The aim is to find the biaxial strain in the plane normal to [001] at which the pressure of NiSi (Pnma) reaches -8 GPa, within 1 GPa. This is determined with r2SCAN calculations in the unnamed plane-wave code. Runs are available at -1.74, -1.17, +1.07 and +4.33 % and at no intermediate or further settings.

The first run, at -1.74 %, gives 4 GPa. The result so far is too high. Since stretching a crystal lowers the pressure in it, the next run used +1.07 %, which gave -2 GPa. A linear estimate based on the last two runs gives +3.88 %. This is rounded to the nearest available setting, +4.33 %, which gives -8 GPa. This is sufficiently close to the target of -8 GPa, so the search ends after three runs.

The runs described above are listed in the following table in order of execution.

| strain (%) | pressure (GPa) |
|---|---|
| -1.74 | 4 |
| 1.07 | -2 |
| 4.33 | -8 |